Pressure required for a given mean nearest-neighbour distance in NaSbF6 (Fm-3m)

Task: find the pressure at which NaSbF6 (Fm-3m) has a mean nearest-neighbour distance of 1.9116 Å (tolerance 0.0030 Å). Calculations are run with r2SCAN in GPAW 26.7.0. The available settings are limited to 0, 2.5, 5 and 10 GPa.

At 0 GPa, 1.9319 Å is obtained. Result so far: too high. It is known that pressure usually brings the atoms closer together. Accordingly, 2.5 GPa was run next and gave 1.9115 Å. The result lies within the tolerance of the target, so the search was ended after two runs.